For MoC (WC type), I searched for the pressure that brings the lattice parameter c to 2.809 Å ± 0.002 Å. All runs used r2SCAN in the unnamed plane-wave code. The available settings are limited to 0, 5, 10, 15 and 20 GPa, and I have no runs at any other value.

I started at 0 GPa and obtained 2.818 Å.

The last value was too high. Because pressure usually shortens the lattice parameters, I chose 5 GPa for the next run, and it gave 2.808 Å.

The result lies within the tolerance of the target, so no further runs are needed.